Task: find the pressure at which Hf3TiO8 (Pmmm) has a density of 9.67 g/cm³, within 0.01 g/cm³. The runs use rev-vdW-DF2 in CP2K. The available settings are 0, 1.5, 3 and 4.5 GPa, and no others.

We begin at 0 GPa and get 9.51 g/cm³. So far the value is too low. Since pressure raises the density, we move to 1.5 GPa. The result is 9.56 g/cm³. From the last two runs, a straight line puts the target at about 4.8 GPa. The nearest setting is 4.5 GPa. There we get 9.67 g/cm³. This meets the target 9.67 g/cm³. No further runs are needed.

For reference, the table below shows each run in turn.

| pressure (GPa) | density (g/cm³) |
|---|---|
| 0 | 9.51 |
| 1.5 | 9.56 |
| 4.5 | 9.67 |